**Pressure needed to reach a target volume per atom in Si (P6_3/mmc)**

The task is to find the pressure at which Si (P6_3/mmc) has a volume per atom of 18.6 Å³, to within 0.1 Å³. The calculations use PBEsol in ABINIT. Calculations are available only at the following settings: 0, 2, 4 and 8 GPa.

The first run, at 0 GPa, gives 20.0 Å³. The value so far is too high. Since pressure lowers the volume per atom, the next setting to try is 4 GPa, which gives 19.2 Å³. From the last two runs, a linear estimate places the target at roughly 7.0 GPa. The next run is at 8 GPa, the closest available setting, and yields 18.6 Å³. This is within the tolerance, so the search ends here.